**Finding a match for a given lattice parameter a in crystals with the cubic perovskite structure that contain oxygen**

Task: find which of 14 crystals with the cubic perovskite structure that contain oxygen has a lattice parameter a of 3.8440 Å, within 0.0200 Å. The lattice parameter a is calculated for one candidate at a time, with SevenNet-l3i5 in SevenNet. The table lists the known mean atomic mass of each candidate.

<table>
<tr><th>candidate</th><th>mean atomic mass (u)</th></tr>
<tr><td>BaNbO3</td><td>55.65</td></tr>
<tr><td>SiPbO3</td><td>56.66</td></tr>
<tr><td>LaTiO3</td><td>46.95</td></tr>
<tr><td>SrSbO3</td><td>51.48</td></tr>
<tr><td>AlGaO3</td><td>28.94</td></tr>
<tr><td>CaHfO3</td><td>53.31</td></tr>
<tr><td>BaSnO3</td><td>60.81</td></tr>
<tr><td>SrSnO3</td><td>50.87</td></tr>
<tr><td>LaAlO3</td><td>42.78</td></tr>
<tr><td>LaAuO3</td><td>76.78</td></tr>
<tr><td>LaCuO3</td><td>50.09</td></tr>
<tr><td>LaAgO3</td><td>58.96</td></tr>
<tr><td>LiNbO3</td><td>29.57</td></tr>
<tr><td>BaSiO3</td><td>42.68</td></tr>
</table>

In earlier results for crystals with the cubic perovskite structure that contain oxygen, mean atomic mass and lattice parameter a mostly rise together. A higher mean atomic mass points to a larger lattice parameter a. The next candidate is picked on that basis.

1. Run 1 is SrSbO3. The lattice parameter a comes out at 4.2066 Å.
2. Too high, so we look for a lower mean atomic mass. AlGaO3 has 28.94 u. It gives 3.6642 Å.
3. Too low. We choose BaSiO3, with a higher mean atomic mass of 42.68 u. It gives 3.8384 Å.

This crystal fits the target 3.8440 Å. The search ends here, after three runs.